Using revTPSS in VASP, we calculate the lattice parameter a of one candidate at a time, looking among 8 crystals of the NiAs type for one that gives 3.16 Å within 0.04 Å. For every candidate, the mean atomic mass is already known. The table lists it.

```
candidate	mean atomic mass (u)
AlAs	50.95
AlN	20.49
PdSb	114.09
CrSb	86.88
MnSb	88.35
BAs	42.87
NbN	53.46
GaAs	72.32
```

Among crystals of the NiAs type, earlier results show that the lattice parameter a is mostly larger when the mean atomic mass is higher. This guides our choice of candidate. To begin, we take AlN, which gives 2.84 Å. To bring the value up toward the target, we try AlAs, with a higher mean atomic mass of 50.95 u. The result is 3.73 Å. The result is above the target. Following the rule of thumb, we move to a lower mean atomic mass and choose BAs (42.87 u), which gives 3.21 Å. The search is now finished, and it has not found the crystal we were after. From the rule behind the search and the values computed so far, the mean atomic mass should fall between 20.49 u and 42.87 u. Checking the remaining candidates shows that none of them is in this range. The nearest result came from BAs, at 3.21 Å.